Screening crystals that contain silicon by minimum direct gap

Task: among 14 crystals that contain silicon, find one with a minimum direct gap of 2.8 eV, within 0.2 eV. I compute one candidate at a time, using HSEsol in VASP 6.6.1. All structures had been relaxed with PBEsol first. The table gives the known mean atomic mass of every candidate.

| candidate | mean atomic mass (u) |
|---|---|
| SiC (zinc blende) | 20.05 |
| Si3GeSn2 (I-4m2) | 65.72 |
| HfSi2O6 (C222) | 36.74 |
| TiSiO4 (F-43m) | 23.32 |
| Si7Ge3 (R3m) | 41.45 |
| SiGeSn2O8 (Pmmm) | 38.84 |
| Na2Si2O5 (I4_1/a) | 20.24 |
| Si5Ge3 (P-43m) | 44.79 |
| Si3Ge (P-4m2) | 39.22 |
| Si3Ge3N8 (P-6) | 29.59 |
| SiGeO4 (F-43m) | 27.45 |
| SiGe (wurtzite) | 50.36 |
| SiS2 (I-42d) | 30.74 |
| WSi3O8 (C2) | 33.01 |

Among crystals that contain silicon, a higher mean atomic mass has mostly gone with a smaller minimum direct gap in earlier results. This guides my choice.

The first calculation, for SiS2, gives 4.0 eV.

That is above the target. Next is HfSi2O6, with a higher mean atomic mass of 36.74 u. Result: 6.9 eV.

The result for HfSi2O6 moved away from the target, against the rule of thumb. So the mean atomic mass is not all that counts. I continue. Since the value exceeds the target, the next candidate should have a higher mean atomic mass. The calculation for Si3GeSn2, whose mean atomic mass is 65.72 u, gives 0.8 eV.

Too low a result was obtained, and the next candidate, SiGe, was picked for its lower mean atomic mass of 50.36 u. Its result is 1.1 eV.

That is below the target. Next is Si7Ge3, with a lower mean atomic mass of 41.45 u. Result: 1.7 eV.

Below target. The next choice is SiGeSn2O8, with a lower mean atomic mass of 38.84 u, giving 2.8 eV.

This is the crystal I was looking for.